### Searching crystals that contain hafnium for a given minimum direct gap

Which of these 9 crystals that contain hafnium has a minimum direct gap of 2.642 eV? We accept anything within 0.060 eV and check candidates one by one with PW91 calculations in SIESTA 5.4.2. These calculations use structures that were relaxed with a different method, r2SCAN.

To guide the choice we have the mean atomic mass for all candidates, as listed here.

```
candidate      structure  mean atomic mass (u)
KScHf2O6            Amm2                  53.7
SrCaZrHfO6         F-43m                  49.3
ZrHf3O8             Cmmm                  62.9
ZrHfPb2O6           I4mm                  78.0
Hf3Si3N8            Imm2                  52.3
Zr3HfO8             Amm2                  48.3
HfNiSn      half-Heusler                 118.6
Ba2HfTiO6         P4/mmm                  59.7
HfTiO4                Cm                  48.4
```

Earlier results give a useful rule for crystals that contain hafnium: where the mean atomic mass is higher, the minimum direct gap is mostly smaller. We let this guide the choice.

The first candidate is SrCaZrHfO6, which gives 3.441 eV. The result exceeds the target. The next choice, ZrHf3O8, has a higher mean atomic mass of 62.9 u and gives 3.437 eV. The result exceeds the target, so a higher mean atomic mass is needed. ZrHfPb2O6 has 78.0 u and gives 2.631 eV. That settles it: this is the crystal we were looking for, found after three runs.